## The ionisation energy of films with (001) faces and the selection of a candidate

The question here is which of 10 films with (001) faces has an ionisation energy of 6.373 eV, within 0.200 eV. The ionisation energy is calculated for one candidate at a time with HISS in the unnamed code. Before these calculations, all structures were relaxed with HSE06.

Values of the band gap, known from earlier calculations, are collected below for all candidates.

```
candidate       crystal structure    film  band gap (eV)
Ag2SeO4(001)                 Fddd  12.5 Å            3.5
SrGeF6(001)                 Fm-3m  12.6 Å            9.4
BaMoO4(001)                I4_1/a  12.6 Å            6.4
Ca2PN3(001)                  Cmce   5.6 Å            3.6
BaTiS4(001)                  C2/c  11.1 Å            2.6
GeN2(001)                    Pa-3   9.4 Å            2.9
GaBiO3(001)                  Pcca   5.0 Å            4.3
ScVO4(001)                 I4_1/a  10.6 Å            4.9
Bi2SO2(001)                  Pnnm   9.5 Å            1.6
Ba2CuP2O8(001)               C2/m   6.6 Å            4.7
```

Earlier results for films with (001) faces show that those with a larger band gap mostly have a higher ionisation energy. This guides the choice among the candidates.

1. The first candidate is BaMoO4(001), with an ionisation energy of 8.684 eV.
2. Too high a result points to a smaller band gap, and Ca2PN3(001), at 3.6 eV, is calculated next, yielding 5.035 eV.
3. Linear estimation from the last two results gives a band gap of about 4.6 eV. Of the remaining crystals, Ba2CuP2O8(001), at 4.7 eV, lies nearest, and it yields 7.361 eV.
4. According to a linear estimate from the last two results, the target lies at a band gap of about 4.2 eV. Among those left, GaBiO3(001) is nearest (4.3 eV) and gives 6.441 eV.

Here the tolerance is met, and this crystal is the one that was looked for.